Screening crystals that contain aluminium for a target elastic constant C33

We search 12 crystals that contain aluminium for an elastic constant C33 of 220.95 GPa, allowing a deviation of 8.00 GPa. The calculations, one candidate at a time, use PET-MAD-S 1.6 in UPET.

Earlier calculations already give the volume per atom for each candidate, as listed in the following table.

| candidate | volume per atom (Å³) |
|---|---|
| Y2Sc5AlN8 (P4/mmm) | 11.90 |
| TiNbAlC (R3m) | 14.23 |
| Al3B2As3P2 (R3m) | 18.19 |
| Al6CuIr (P-6m2) | 15.32 |
| Al2PtRu (P4/mmm) | 13.69 |
| AlGaCu2Te4 (I-4) | 27.43 |
| ScAlIn2N4 (I-42m) | 13.90 |
| Al7As6P (R3m) | 22.56 |
| Mg4Al3In (R-3m) | 19.85 |
| Al3SbAs2 (I-4m2) | 25.03 |
| Al3Ga3Cu2 (P-4m2) | 14.76 |
| Al5GaSb6 (P31m) | 29.44 |

The choice of candidates is guided by earlier results for crystals that contain aluminium, in which a larger volume per atom mostly comes with a lower elastic constant C33. As a first candidate we take Al2PtRu, which gives 295.12 GPa. Because the value is above the target, we look for a larger volume per atom and take Mg4Al3In (19.85 Å³). Its result is 103.43 GPa. From the last two results, a linear estimate gives a volume per atom of roughly 16.07 Å³. Among the candidates left, Al6CuIr is nearest with 15.32 Å³. The result is 220.58 GPa. This matches the target of 220.95 GPa, so the search stops after three runs.